# Locating a crystal with a set ionisation energy among films that contain nitrogen

Among 12 films that contain nitrogen, an ionisation energy of 5.274 eV, within 0.100 eV, is sought. Each candidate is calculated in turn with HSE06 in VASP. The crystal structures had been relaxed with PBEsol before these calculations. For each candidate, the band gap from earlier calculations is:

```
candidate,crystal structure,film,band gap (eV)
AlN(110),rock salt,5.7 Å,1.955
YAl2N3(110),Cmc2_1,10.0 Å,2.926
GaInN2(10-10),R-3m,5.4 Å,0.254
InAlN2(110),I-42d,5.0 Å,1.815
Sc3In2N5(001),–,"11 Å, In at the surface",1.103
ZrNF(110),half-Heusler,9.1 Å,4.066
Li4NF(001),I4_1/a,9.8 Å,1.608
SiGeN2O(001),P2_1,14.4 Å,4.251
BaHfN2(11-20),R3m,3.6 Å,1.873
Al2PN(11-20),P3m1,5.2 Å,2.312
GaAlN2(11-20),P3m1,9.4 Å,3.610
Ga4SbAsN2(11-20),–,"7 Å, Sb at the surface",1.209
```

The choice is guided by earlier results for films that contain nitrogen: a larger band gap usually comes with a higher ionisation energy. The first candidate is Al2PN(11-20), with an ionisation energy of 5.894 eV. This is too high, so the next candidate has a smaller band gap: Li4NF(001), with 1.608 eV. It gives 2.983 eV. The last two results, joined by a straight line, suggest a band gap of about 2.162 eV. The nearest candidate still available is AlN(110) at 1.955 eV. It gives 5.415 eV. Following a linear estimate, the target should lie at a band gap of about 1.935 eV. No remaining crystal is closer to this than BaHfN2(11-20), at 1.873 eV. Its result is 3.673 eV. The four runs ended without a result for 5.274 eV. No untried candidate has a band gap between 1.873 eV and 1.955 eV, the range in which the results and the search rule place the wanted crystal. The closest was AlN(110), with 5.415 eV.